# Searching over the share of Co replaced by Pd for a target formation energy in Co4Ag5Sn3 (P3m1)

Our question concerns Co4Ag5Sn3 (P3m1): for which share of Co replaced by Pd is its formation energy equal to 0.183 eV/atom, within a tolerance of 0.020 eV/atom? We answer it by calculation, using MACE 0.3.16 with MACE-MPA-0. The calculations can be carried out only at the following settings: 0, 25, 50, 75 and 100 %.

To begin with, we try 75 %, and the result is -0.104 eV/atom.

The value is below the target, but one run alone does not show which way to move. A second run at 100 % yields -0.225 eV/atom.

A straight line through the last two results reaches the target at about 16 %. The nearest available setting is 25 %, which gives 0.102 eV/atom.

The last two runs define a straight line, which crosses the target at approximately 6 %. At the nearest available setting, 0 %, we obtain 0.187 eV/atom.

With this result the target is met within the tolerance. In total the search required four runs.